Which biaxial strain in the (0001) plane yields the wanted maximum zone-centre phonon frequency without LO shift for BN (P6_3/mmc)

Task: find the biaxial strain in the (0001) plane at which the maximum zone-centre phonon frequency without LO shift of BN (P6_3/mmc) reaches 1306.4 cm⁻¹, within 6.0 cm⁻¹. Calculations with rev-vdW-DF2 in Quantum ESPRESSO answer this. Runs are possible only at -0.75, 0, +0.75 and +1.5 %.

Starting at 0 % yields 1350.6 cm⁻¹. That is too high. One run cannot show which way to go, so a second one follows at +1.5 %. It gives 1269.5 cm⁻¹. A straight line through the last two runs reaches the target near +0.82 %. The nearest available setting is +0.75 %, which gives 1309.6 cm⁻¹. That is within the tolerance of the target, so the search ends.